## Which pressure brings the lattice parameter c of SnGeSiC (Pmm2) to its target value

Our aim was to locate the pressure at which SnGeSiC (Pmm2) has a lattice parameter c of 5.34 Å, allowing a deviation of 0.02 Å, and we did this through a series of PBEsol calculations in VASP 6.6.1. The calculations could only be carried out at 0, 5, 10 and 15 GPa, so the answer has to be read from these settings.

At 0 GPa, the first calculation returned 5.64 Å. Since pressure usually shortens the lattice parameters, and the value found so far was too high, the search shifted to 5 GPa, where the result was 5.49 Å. A linear estimate from the latest two points places the target at roughly 10.0 GPa, and the run at the nearest setting, 10 GPa, returned 5.35 Å. That is close enough to the target of 5.34 Å, and no further runs were needed.

The runs discussed in this report are summarised below, arranged in the order in which they were performed.

```
pressure (GPa)	c (Å)
0	5.64
5	5.49
10	5.35
```